Screening crystals that contain oxygen by band gap

We search 14 crystals that contain oxygen for one with a band gap of 1.405 eV, within 0.200 eV. One candidate at a time is calculated with PBEsol in GPAW 26.7.0. Earlier calculations give the formation energy of each candidate, as listed below.

| candidate | structure | formation energy (eV/atom) |
|---|---|---|
| Ti2GeO6 | C222 | −2.5203 |
| RuO2 | I4_1/amd | −0.9056 |
| NaTaO3 | Amm2 | −2.6620 |
| NaAlSi2O6 | C2/c | −2.7687 |
| BaSc2TiO6 | Imm2 | −3.2283 |
| Zn2CuO3 | I-4m2 | −1.0640 |
| ZrGe2SnO6 | Amm2 | −1.7978 |
| SiGeSn4O8 | P3m1 | −1.4257 |
| YTiAl2O6 | R32 | −3.0325 |
| ZrTiSi2O8 | I-4m2 | −2.9983 |
| AgMoO3 | cubic perovskite | −1.3635 |
| BaCaPb2O6 | P4/mmm | −1.6436 |
| In2GeSnO7 | Cm | −1.6195 |
| RbO | Immm | −1.0587 |

Among crystals that contain oxygen, a higher formation energy mostly goes with a smaller band gap, as earlier results show. We use this to choose among the candidates.

Starting with BaCaPb2O6, we obtain 0.000 eV. This is too low, so the next candidate should have a lower formation energy. We take Ti2GeO6, whose formation energy is −2.5203 eV/atom. It gives 3.758 eV. Linear estimate from the last two results: formation energy about −1.9714 eV/atom. The nearest remaining candidate, ZrGe2SnO6 at −1.7978 eV/atom, gives 1.520 eV. This matches the target of 1.405 eV within the tolerance, so this crystal is the one we are looking for.